# Determination of the strain along [001] under uniaxial stress at which AlGa3P4 (Pmm2) attains a specified mean nearest-neighbour distance

The aim is a mean nearest-neighbour distance of 2.3741 Å (tolerance 0.0004 Å) for AlGa3P4 (Pmm2), to be reached by adjusting the strain along [001] under uniaxial stress. All runs are carried out with UPET at the PET-OMat-S level. Only the settings -3, -2, -1 and 0 % can be used for runs.

Starting at 0 %, the calculation yields 2.3822 Å. The current value being too high, the next setting is taken on the side indicated by the fact that stretching a crystal usually moves its atoms apart. At −1 %, 2.3791 Å is found. From a straight line through the two latest points, the target is expected at about −2.6 %. A run at −3 %, the nearest possible setting, gives 2.3739 Å. The target of 2.3741 Å is thus reached within the tolerance, and the search ends here.

A complete record of the runs, arranged in the order of execution, is given in the table below.

```
strain (%)	mean nearest-neighbour distance (Å)
0	2.3822
-1	2.3791
-3	2.3739
```